# Finding the strain along [0001] under uniaxial stress at which BaSi2 (CdI2 type) reaches a set density

For BaSi2 (CdI2 type) I look for the strain along [0001] under uniaxial stress that brings the density to 4.301 g/cm³, give or take 0.006 g/cm³, using WC in Quantum ESPRESSO. The settings available to me are -2.4, -1.2, 0, +1.2 and +2.4 %, and no others.

Starting point: 0 %, giving 4.347 g/cm³. The last result is too high, and stretching a crystal usually lowers its density. I therefore chose +2.4 % as the next setting. Result: 4.284 g/cm³.

A straight line through the last two runs reaches the target at about +1.8 %. The nearest available setting is +1.2 %, which gives 4.316 g/cm³. No setting reaches 4.301 g/cm³ within the tolerance. The neighbouring settings +1.2 % and +2.4 % give results on either side of it, but neither is close enough. The closest is +1.2 %, at 4.316 g/cm³. A straight line between the two results reaches 4.301 g/cm³ at about +1.8 %.